A crystal with the target elastic constant C33 among crystals that contain aluminium

Among 12 crystals that contain aluminium, I searched for one whose elastic constant C33 equals 148.3 GPa to within 10.0 GPa, using PBE calculations in VASP, one candidate at a time.

The mean nearest-neighbour distance of each candidate is known from earlier calculations and is listed below.

| candidate | structure | mean nearest-neighbour distance (Å) |
|---|---|---|
| AlH3 | R-3c | 1.72 |
| AlInCu2Se4 | P-3m1 | 2.37 |
| Al5GaN6 | P31m | 1.91 |
| AlGa3P4 | P-4m2 | 2.38 |
| AlGa2AsP2 | P3m1 | 2.40 |
| NaLiAl2Se4 | P4/mmm | 2.63 |
| Y2ScAlN4 | R3m | 2.29 |
| ScAlInN3 | P-3m1 | 2.20 |
| Al3SbAs2 | P3m1 | 2.52 |
| AlGa2N3 | P-3m1 | 2.09 |
| LiAl3 | I4/mmm | 2.85 |
| AlIn4As4P | R3m | 2.59 |

I picked the next candidate using a trend seen in earlier results for crystals that contain aluminium, where those with a larger mean nearest-neighbour distance mostly have a lower elastic constant C33.

Starting with Y2ScAlN4, I obtain 379.2 GPa. Since the result exceeds the target, the next candidate has a larger mean nearest-neighbour distance. I took LiAl3 (2.85 Å) and obtained 101.5 GPa. A linear estimate from the last two points gives a mean nearest-neighbour distance of about 2.76 Å, so I chose NaLiAl2Se4, whose mean nearest-neighbour distance of 2.63 Å is the nearest among the remaining candidates. This gives 140.7 GPa. That is within the tolerance of the target, and I stopped the search at this crystal.